Here, 9 crystals that contain boron are candidates, and the task is to find one whose minimum direct gap is 4.4 eV, within 0.1 eV. Minimum direct gap is calculated for each in turn with HSEsol in VASP 6.6.1. All calculations start from structures relaxed with r2SCAN. Below, the known mean atomic mass is given for each candidate.

```json
[
  {"candidate": "Al2B3As5", "structure": "R3m", "mean atomic mass (u)": 46},
  {"candidate": "Al2B3P5", "structure": "R3m", "mean atomic mass (u)": 24},
  {"candidate": "B3SbAs2", "structure": "P3m1", "mean atomic mass (u)": 51},
  {"candidate": "GaB4N5", "structure": "R3m", "mean atomic mass (u)": 18},
  {"candidate": "Al2B3N5", "structure": "R3m", "mean atomic mass (u)": 16},
  {"candidate": "LiGeBO4", "structure": "I-4", "mean atomic mass (u)": 22},
  {"candidate": "MgB2C2", "structure": "Pnnm", "mean atomic mass (u)": 14},
  {"candidate": "B6AsP5", "structure": "Cm", "mean atomic mass (u)": 25},
  {"candidate": "LiPbBO4", "structure": "I-4", "mean atomic mass (u)": 41}
]
```

The choice is guided by earlier results for crystals that contain boron: those with a higher mean atomic mass mostly have a smaller minimum direct gap.

1. For the first candidate, Al2B3P5, the result is 2.1 eV.
2. Since the result is too low, Al2B3N5 is chosen for its lower mean atomic mass (16 u). It gives 5.1 eV.
3. Using a straight line through the last two results, the target mean atomic mass is about 18 u. Among the remaining candidates GaB4N5 is closest, at 18 u, and yields 4.4 eV.

This is within the tolerance of the target, so this crystal is the one sought.